The task: among 16 crystals that contain molybdenum, find one whose longitudinal speed of sound is 7.608 km/s, within 0.100 km/s. We run PBEsol in GPAW for one crystal at a time.

The mean atomic mass is already known for every candidate. Here it is:

```
candidate         mean atomic mass (u)
TiTaIrMo (F-43m)                   129
MoSiC2 (P6_3mc)                     37
Zn6Mo (Fm-3m)                       70
TaW2Mo (Pmmm)                      161
CaMoS4 (I4_1/a)                     44
MoSiGe (C2/m)                       66
TiMo2 (I4/mmm)                      80
TiRu2Mo (P4/mmm)                    86
RuMoGe (P-6m2)                      90
ZrMo3N4 (P-6m2)                     54
NbMo2 (I4/mmm)                      95
NbMo (CsCl type)                    94
MoP (WC type)                       63
Mo3Ge (Pm-3n)                       90
MoSiC2 (R3m)                        37
TaMo2SiC4 (P3m1)                    56
```

To choose, we use what earlier results show for crystals that contain molybdenum. Those with a higher mean atomic mass mostly have a lower longitudinal speed of sound.

Our first calculation is for MoSiC2 (R3m). It gives 8.114 km/s.

Too high. The next candidate should have a higher mean atomic mass. We choose ZrMo3N4, whose mean atomic mass is 54 u, and get 7.642 km/s.

The search is over after two runs: this crystal is the one we were looking for.